The task is to find the strain along [11-20] under uniaxial stress at which AlN (wurtzite) has a mean nearest-neighbour distance of 1.8927 Å, to within 0.0010 Å. I use PBE in VASP 6.6.1 for the runs. Only the following settings can be used for a run: -4.5, -3, -1.5 and 0 %.

My first run is at 0 % and gives 1.9016 Å.
The value so far is too high. Since stretching a crystal usually moves its atoms apart, I moved to -3 %, which gave 1.8853 Å.
A linear estimate from the last two runs puts the target near -1.6 %, so I run at -1.5 %, the closest setting available. It gives 1.8933 Å.
The search is complete after three runs, as the result falls within the tolerance.